The goal: among 13 crystals that contain zinc, find an effective electron mass of 0.81 mₑ. Within 0.02 mₑ is fine. The effective electron mass comes from PBE+D3(BJ), run in CP2K, candidate by candidate. Before these runs, the structures had already been relaxed, using PBEsol.

Earlier calculations gave the band gap for every candidate. The table lists them.

```
candidate,band gap (eV)
ZnCd7Se8 (P3m1),0.7
Zn3Cd2HgS6 (P3m1),0.8
Zn2Cd2TeSe2S (P3),0.9
Zn2CdHgTe4 (I-4),0.6
Mg2ZnCdO4 (R-3m),1.8
ZnSe2O5 (C2/c),3.0
MgZn4CdO6 (R3),0.9
ZnCdSn2O4 (Pmm2),1.2
Zn3TeSeS (P3m1),0.5
ZnCO3 (R-3c),3.7
MgZnCdTe3 (P3m1),1.1
MgZn2CdO4 (Cm),0.9
Sr2ZnN2 (I4/mmm),0.8
```

Earlier results on crystals that contain zinc tell us something. Band gaps and effective electron masses mostly rise together there. A larger band gap points to a larger effective electron mass. That guides the search. Start with Zn3TeSeS. It comes out at 0.12 mₑ. The value is too low, so we move to a larger band gap. We take ZnSe2O5 (3.0 eV) and get 0.82 mₑ. That matches 0.81 mₑ. This is the one. It took two runs.